I want to find the biaxial strain in the (100) plane at which the density of Si (Cmcm) reaches 2.157 g/cm³, within 0.010 g/cm³, using r2SCAN+rVV10 calculations in the unnamed plane-wave code. Runs are possible at -3, -1.5, 0, +1.5 and +3 % and at no other setting.

At +3 % the result is 2.058 g/cm³. The current value is too low, and stretching a crystal usually lowers its density. That points me to 0 %, which came out at 2.160 g/cm³. Good enough: the result is within tolerance, and I made two runs in total. Between the runs, an interpolation puts exactly 2.157 g/cm³ at about +0.09 %.